What strain along [110] under uniaxial stress brings the transverse strain of RbF (rock salt) to -0.480 %? We accept anything within 0.050 % and find it with PBEsol calculations in Quantum ESPRESSO. Keep in mind that runs are possible only at -2, -1, +1 and +2 %, and at no other setting.

A first run at +1 % gives -0.338 %.
Here the physics tells us where to go: a crystal that is stretched in one direction usually shrinks across it. Our value is too high, so we step to +2 % and get -0.603 %.
No setting hits the target here. The neighbours +1 % and +2 % bracket -0.480 %, yet both miss by more than the tolerance. The nearest result comes from +2 %, at -0.603 %, and a straight line between the two puts the crossing near +1.5 %.